Calculations with PBEsol in SIESTA 5.4.2 are made one candidate at a time, to find which of 11 crystals that contain nitrogen has a minimum direct gap of 1.49 eV, within 0.10 eV. The atoms sit where a prior relaxation with PBE placed them.

For every candidate, the mean atomic mass is known in advance, as follows.

```json
[
  {"candidate": "Ge2SiN4", "structure": "Cc", "mean atomic mass (u)": 32.8},
  {"candidate": "ScInN2", "structure": "R-3m", "mean atomic mass (u)": 46.9},
  {"candidate": "Si2GeN4", "structure": "Cc", "mean atomic mass (u)": 26.4},
  {"candidate": "Y2Sc4InN7", "structure": "R3m", "mean atomic mass (u)": 40.8},
  {"candidate": "Mg2SiSnN4", "structure": "C2", "mean atomic mass (u)": 31.4},
  {"candidate": "GaAlN2", "structure": "R3m", "mean atomic mass (u)": 31.2},
  {"candidate": "YScAl2Ga4N8", "structure": "I-4m2", "mean atomic mass (u)": 36.2},
  {"candidate": "Ga3P2N", "structure": "Cc", "mean atomic mass (u)": 47.5},
  {"candidate": "TaNO", "structure": "P2_1/c", "mean atomic mass (u)": 70.3},
  {"candidate": "ScAl3N4", "structure": "P-43m", "mean atomic mass (u)": 22.7},
  {"candidate": "YGa5N6", "structure": "P3m1", "mean atomic mass (u)": 43.5}
]
```

Guided by earlier results for crystals that contain nitrogen, the search relies on the finding that those with a higher mean atomic mass mostly show a smaller minimum direct gap.

Starting with Mg2SiSnN4, the calculation gives 2.25 eV.

Above the target, then. Next in line is YGa5N6, chosen for its higher mean atomic mass of 43.5 u, and it gives 1.52 eV.

Finally, YGa5N6 hits the mark with 1.52 eV, and no further runs are needed.